Goal for Si2Ge (I-4m2): find the biaxial strain in the (001) plane at which its maximum zone-centre phonon frequency without LO shift reaches 399.52 cm⁻¹, within 0.60 cm⁻¹. We calculate this with MACE-MPA-0 in MACE. The available settings are limited to -1, -0.5, 0, +0.5 and +1 %, and the answer must be sought among these.

At 0 % the first run comes out at 393.11 cm⁻¹. That is too low, and one run doesn't show which way to go, so we tried +0.5 % next. It gives 390.31 cm⁻¹. Drawing a straight line through the last two points puts the target near -1.14 %. So next is -1 %: 399.12 cm⁻¹. Close enough to 399.52 cm⁻¹, so we're done.